## Locating a target maximum zone-centre phonon frequency without LO shift within a set of crystals that contain zirconium

Calculations with the unnamed code at the PBEsol level were carried out candidate by candidate to find which of 15 crystals that contain zirconium has a maximum zone-centre phonon frequency without LO shift of 860 cm⁻¹ within 30 cm⁻¹.

Table entries below give the volume per atom of each candidate as known from earlier calculations.

```
candidate	volume per atom (Å³)
Zr2TiSiO8 (Cmm2)	10.8
Ba2ZrHfO6 (P4/mmm)	14.5
Zr4AgAu (P4/mmm)	20.5
ZrNbC2 (R-3m)	11.8
ZrInAgTe3 (P2_1/m)	28.0
ZrSi2 (Fddd)	16.2
ZrTaSi2 (P4/mmm)	17.7
ZrTi5N6 (C2/m)	9.8
Zr3Hf2N5 (C2/m)	11.6
ZrTaMoSi6 (P2)	14.5
Mg2ZrHfO6 (Fm-3m)	13.4
Zr2TaSiC4 (P3m1)	14.0
ZrHfAsC (P3m1)	15.8
MgZrAl2O6 (P4/mmm)	9.5
ZrC (zinc blende)	16.1
```

Earlier results for crystals that contain zirconium show that those with a larger volume per atom mostly have a lower maximum zone-centre phonon frequency without LO shift. This guides the choice among the candidates. The first candidate is ZrInAgTe3, with a calculated maximum zone-centre phonon frequency without LO shift of 205 cm⁻¹. As the result is too low, Zr2TaSiC4 was taken next because of its smaller volume per atom, 14.0 Å³, and it gives 753 cm⁻¹. On a linear estimate from the two most recent results, the target corresponds to a volume per atom near 11.3 Å³. The closest remaining candidate is Zr3Hf2N5, at 11.6 Å³. Its result is 522 cm⁻¹. For Zr3Hf2N5, the result moved away from the target rather than toward it, indicating that more than the volume per atom is at play. Being too low, this led us to a candidate with a smaller volume per atom, namely MgZrAl2O6 (9.5 Å³), for which the calculation gives 868 cm⁻¹. With this result, the search has found the crystal it was looking for, after four runs.